Screening crystals that contain scandium by band gap

There are 10 crystals that contain scandium to choose from. We want one whose band gap is 3.2 eV, to within 0.2 eV. The band gap is calculated for each candidate in turn, with VASP at the SCAN level. The geometries come from an earlier relaxation with PBEsol.

The table below gives the known mean atomic mass of each candidate.

```
candidate   structure  mean atomic mass (u)
ScHfCo4Si4       Cmmm                  57.2
ScFeO3            R3m                  29.8
YScTaNbO8          P2                  44.6
ScAlO3            R3c                  24.0
ScAlO3            R32                  24.0
YScSi2O7           C2                  27.5
Lu2ScInN4       I-4m2                  70.7
ScFeBiSbO6         R3                  52.8
ScAlInN3         Imm2                  38.1
Sc2GeTe4        I-4m2                  96.1
```

Among crystals that contain scandium, a higher mean atomic mass mostly goes with a smaller band gap. This comes from earlier results. It helps us pick the next candidate.

Candidate 1 is YScSi2O7. It gives 5.4 eV. The result is above the target. The next candidate should have a higher mean atomic mass. We take ScFeBiSbO6, whose mean atomic mass is 52.8 u, and get 1.7 eV. From a linear estimate, the target sits at a mean atomic mass of about 42.5 u. YScTaNbO8 (44.6 u) is the closest candidate left. We get 4.1 eV. The mean atomic mass range left open by the search is 44.6 u to 52.8 u. This range follows from the results so far and the rule used to pick candidates. There are no untried candidates inside it. The search therefore ends here, after three runs. Of the crystals tried, YScTaNbO8 came closest with 4.1 eV.